For Si2SnC3 (Cm), we look for the biaxial strain in the (001) plane at which the in-plane stress equals 5.0 GPa within a tolerance of 0.6 GPa. The answer is found by running PBE calculations in the unnamed plane-wave code at several settings. Because runs are possible only at -1.5, -0.75, +0.75 and +1.5 %, any setting outside this list lies beyond what the data set can address.

The first run, at +1.5 %, gives 6.2 GPa. The value so far was too high, and since more stretching needs more tensile stress, the search moved to -0.75 %, which gave -3.4 GPa. The target now lies between the results at -0.75 % and +1.5 %, so the next run is at +0.75 %, between the two, and gives 3.2 GPa. No available setting gives a result within the tolerance of the target. The two neighbouring settings +0.75 % and +1.5 % bracket 5.0 GPa, and the closer of them, +1.5 %, gives 6.2 GPa. A straight line between their results would reach the target at about +1.20 %.

For reference, the following table gives each of these runs in the sequence in which they were performed.

```
strain (%),in-plane stress (GPa)
1.5,6.2
-0.75,-3.4
0.75,3.2
```